This section determines the biaxial strain in the (0001) plane at which the mean nearest-neighbour distance of Ta2NbMoP4 (P3m1) reaches 2.541 Å, within 0.002 Å. The answer is obtained from r2SCAN calculations in VASP 6.6.1. The available runs are restricted to the settings 0, +1.5, +3 and +4.5 %.

Starting at 0 %, the calculation returns 2.507 Å. It is known that stretching a crystal usually moves its atoms apart. With the present value too low, the appropriate next setting is +3 %, and it gives 2.530 Å. Drawing a straight line through the two most recent results gives about +4.4 % for the target. The run at +4.5 %, the nearest available setting, gives 2.542 Å. The value is within the tolerance of the target, so the search stops here, after three runs in total.

Listed in chronological order, the runs were as follows.

```
strain (%)  mean nearest-neighbour distance (Å)
0                                         2.507
3                                         2.530
4.5                                       2.542
```